# Finding a crystal with the wanted basal-plane Drude plasma energy among crystals of space group P-6m2 that contain iridium

The question was which of 9 crystals of space group P-6m2 that contain iridium had a basal-plane Drude plasma energy of 7.57 eV, within 0.04 eV. I calculated the basal-plane Drude plasma energy for one candidate at a time with PBEsol in VASP 6.6.1. Values of Fermi velocity for all candidates were available from earlier calculations, as follows:

| candidate | mean Fermi velocity (×10⁵ m/s) |
|---|---|
| NiIrRu2 | 4.0 |
| Ir3Mo | 4.7 |
| CoIrRu2 | 4.4 |
| Pt3Ir | 3.1 |
| IrRu3 | 6.1 |
| IrMo3 | 4.2 |
| Ag3Ir | 4.9 |
| Co2NiIr | 2.6 |
| CuIr3 | 4.0 |

For crystals of space group P-6m2 that contain iridium, a higher Fermi velocity had mostly gone with a higher basal-plane Drude plasma energy in earlier results. I chose candidates with that in mind.

The search began with NiIrRu2, for which I got 6.60 eV.

That was too low, so I took a crystal with a higher Fermi velocity next: IrRu3, with a Fermi velocity of 6.1 ×10⁵ m/s. It gave 8.33 eV.

A straight line through the last two results put the target at a Fermi velocity of about 5.2 ×10⁵ m/s. Of the crystals left, Ag3Ir came nearest (4.9 ×10⁵ m/s), and it gave 7.58 eV.

Since that was close enough to 7.57 eV, this crystal was the one sought.